The task: find the share of Cd replaced by Zn at which CdP2 (I4_122) has a density of 4.20 g/cm³, give or take 0.03 g/cm³. Each trial is a PBEsol calculation run in VASP 6.6.1. The available settings are limited to 0, 25, 50, 75 and 100 %.

We start at 75 %. The result is 4.07 g/cm³. That is too low. From one run we cannot tell which way to go, so we try 25 % next. It gives 4.34 g/cm³. The last two runs define a straight line that meets the target at around 51 %. At 50 %, the closest setting, we get 4.22 g/cm³. The result falls within the tolerance, so the search is finished after three runs.

To keep track of the steps, the following table gives each run in turn, starting with the first.

```
share replaced (%)  density (g/cm³)
75                             4.07
25                             4.34
50                             4.22
```